Targeting a prescribed density of Sn (I4/mmm) via the pressure

Objective: the pressure at which Sn (I4/mmm) has a density of 8.53 g/cm³, to within 0.07 g/cm³. Method: PBEsol as implemented in the unnamed code. Calculations are available only at the following settings: -2, -1, 0, 0.3, 0.7, 3, 5, 7.5 and 10 GPa.

Starting at 0 GPa, the calculation returns 7.44 g/cm³.

It is known that pressure raises the density. As the value so far is too low, the search moves to 5 GPa, which gives 8.03 g/cm³.

From a straight line through the last two runs, the target lies at about 9.24 GPa. The run at 10 GPa, the closest available setting, gives 8.50 g/cm³.

This meets the target of 8.53 g/cm³ within tolerance, and the search stops.